It is to be determined at which biaxial strain in the (100) plane the mean nearest-neighbour distance of BaSrCoNiO5 (Pmmm) reaches 2.0776 Å, within 0.0009 Å. This is answered by calculations with SevenNet-l3i5 in SevenNet 0.13.0. No setting other than -4.5, -3, -1.5 and 0 % can be used in a run.

Starting at -3 %, the first result is 2.0672 Å.

The value obtained so far is too low. Since stretching a crystal usually moves its atoms apart, the next run is made with 0 %, which gives 2.0774 Å.

The search therefore ends, the target of 2.0776 Å having been reached within the tolerance after two runs.